Determination of the pressure that yields a prescribed mean nearest-neighbour distance in Mg (hcp)

Calculations with PET-OMat-S in UPET 0.3.1 are used to find the pressure for which Mg (hcp) attains a mean nearest-neighbour distance of 3.07 Å, to within 0.01 Å. The settings considered here are restricted to 0, 1.5, 3 and 6 GPa.

The first run, at 0 GPa, yields 3.17 Å. It is known that pressure usually brings the atoms closer together. With the current value too high, the calculation was therefore repeated at 3 GPa, which yielded 3.09 Å. The last step went in the right direction but not far enough, so 6 GPa is tried next. It gives 3.03 Å. The search therefore ends without a suitable setting. Although 3.07 Å is bracketed by the results for 3 GPa and 6 GPa, neither is close enough. 3 GPa comes nearest, giving 3.09 Å. By linear interpolation, the target would be reached at about 4.0 GPa.